The task is to identify, among 9 crystals that contain sulfur, a crystal whose density of states near the Fermi level equals 0.569 states/eV per atom within 0.030 states/eV per atom. Calculations are performed with r2SCAN in GPAW for one candidate at a time.

The following table lists the volume per atom of each candidate, as known from earlier calculations.

```
candidate         structure  volume per atom (Å³)
FeS               rock salt                  15.7
Au3PS4                I-42m                  21.3
MoSnS4                 Cmmm                  21.1
Cu3S2                  P4mm                  15.3
ZnCu3S4               P-43m                  17.9
HgPbSeS              P4/mmm                  25.1
SrGeS3     cubic perovskite                  21.9
CuS             zinc blende                  17.4
CuGeSN               P6_3mc                  20.4
```

The choice of candidate follows a trend seen in earlier results for crystals that contain sulfur: where the volume per atom is larger, the density of states near the Fermi level is mostly lower.

We begin with CuS, and the calculation gives 0.797 states/eV per atom. The result is above the target, so we continue with CuGeSN, a candidate with a larger volume per atom (20.4 Å³), and obtain 0.126 states/eV per atom. By a straight line through the last two results, the target lies near a volume per atom of 18.4 Å³. ZnCu3S4 comes closest among the rest (17.9 Å³) and gives 0.671 states/eV per atom. In total, three runs were carried out, and the search ends without locating the wanted crystal. From the trend in the results and the guiding rule, its volume per atom ought to lie between 17.9 Å³ and 20.4 Å³, but the remaining candidates all fall outside this window. The nearest value found belongs to ZnCu3S4 and amounts to 0.671 states/eV per atom.